## Finding the strain along [100] under uniaxial stress that gives Hf2GeSnO8 (Immm) a chosen density

Calculations with SevenNet-l3i5+D3(BJ) in SevenNet 0.13.0 are used to find the strain along [100] under uniaxial stress at which Hf2GeSnO8 (Immm) has a density of 8.01 g/cm³. A deviation of up to 0.01 g/cm³ is accepted. The available settings are -2.4, -1.2, 0, +1.2 and +2.4 %, and no others can be run.

At 0 %, the first value is 7.95 g/cm³.

So far the result is too low. It is known that stretching a crystal usually lowers its density. This points to -2.4 % as the next setting, which gives 8.01 g/cm³. That meets the target within the tolerance, so the search finishes with two runs.